The target is a lattice parameter a of 5.110 Å for SrO (rock salt), within 0.040 Å. The corresponding share of O replaced by S is located by a sequence of PBEsol calculations in VASP. Within the present scheme, calculations are possible exclusively at 0, 25, 50, 75 and 100 %.

The first run, at 25 %, gives 5.414 Å. The first result lies above the target, but the direction in which to proceed cannot be inferred from one run. At 75 %, the value is 5.824 Å. The value moved away from the target. Reversing direction, the run at 0 % gives 5.134 Å. Since this is within the tolerance, the search terminates here, having required three runs.